Selection by band gap from crystals of space group I-4

Among 11 crystals of space group I-4, which one has a band gap of 1.267 eV to within 0.100 eV? I find out by calculating candidates one by one with LDA, in GPAW. The structures used here had been relaxed beforehand with PBEsol, not with the method of the calculations themselves.

Known beforehand is the mean atomic mass of each candidate. It is listed here.

```
candidate    mean atomic mass (u)
Hg5Te4Se                      159
BaCaMo2O8                      41
ZrHfSiGeO8                     42
SiC5N8                         14
CdCuAgSnSe4                    90
BaSrHfTiO6                     55
HfC5N8                         25
Zn5Te4Se                       92
GaInNiTe4                     108
GaInHgS4                       73
Cd5Te4Se                      115
```

Earlier results for crystals of space group I-4 show that those with a higher mean atomic mass mostly have a smaller band gap, and I use this to guide the choice.

A first calculation, for Cd5Te4Se, gives a band gap of 0.431 eV. Too low. I therefore pick CdCuAgSnSe4, whose mean atomic mass is lower at 90 u, and obtain 0.000 eV. Contrary to the rule of thumb, CdCuAgSnSe4 lands further from the target. The mean atomic mass evidently does not decide everything, and the search goes on. To bring the value up I take BaSrHfTiO6, whose mean atomic mass of 55 u is lower. It yields 2.522 eV. Drawing a straight line through the two latest results, I expect the target at a mean atomic mass of roughly 72 u. Among those left, GaInHgS4, at 73 u, is nearest, and I obtain 1.231 eV. So this is the crystal the search was meant to find.